Determination of the strain along [0001] under uniaxial stress at which Zr3Hf3Al6C10 (P-3m1) attains a target density

It was to be determined at which strain along [0001] under uniaxial stress the density of Zr3Hf3Al6C10 (P-3m1) comes to 6.93 g/cm³ within 0.01 g/cm³. Calculations were performed with UPET at the PET-OMAD-S level. The accessible settings are restricted to -3, -2, -1 and 0 %, and no runs are possible at any other value.

At -3 %, a value of 7.06 g/cm³ was obtained in the first run. So far the result is too high. It is known that stretching a crystal usually lowers its density. Accordingly, -1 % is chosen as the next setting, and 6.98 g/cm³ is obtained. According to a straight line through the last two runs, the target lies at about +0.3 %. The closest setting available, 0 %, gave 6.93 g/cm³. The target of 6.93 g/cm³ is thus met within the tolerance, and the search is ended after three runs.